Pressure as a control on the basal-plane phonon-limited electron mobility at 300 K of BN (R3m)

We sought the pressure at which the basal-plane phonon-limited electron mobility at 300 K of BN (R3m) reached 347.2 cm²/(V s) to within 1.0 cm²/(V s), using r2SCAN+rVV10 calculations in VASP. For the mobility, the bands were fitted to HSE06 in VASP, and the electron–phonon couplings come from a GGA in Quantum ESPRESSO. Runs were possible only at 0, 1.5, 3 and 4.5 GPa.

Starting at 1.5 GPa, we obtained 334.2 cm²/(V s). The result fell short of the target. To find the direction, a second run followed at 4.5 GPa, which gave 347.0 cm²/(V s). It was within the tolerance, so the search stopped there.